I want the strain along [0001] under uniaxial stress at which NiCu2Ag (R3m) has a transverse strain of −0.374 %, to within 0.070 %. To find it, I run EAM calculations in LAMMPS. Only the following settings can be computed: -2, -1, +1 and +2 %.

The first run, at −2 %, gives 0.742 %. The result is too high. I know that a crystal that is stretched in one direction usually shrinks across it, so the next setting is −1 %. It gives 0.357 %. I draw a straight line through the last two results. It meets the target near +0.9 %, so I run at +1 %, the closest setting, and get −0.332 %. This satisfies the tolerance, so no further run is needed.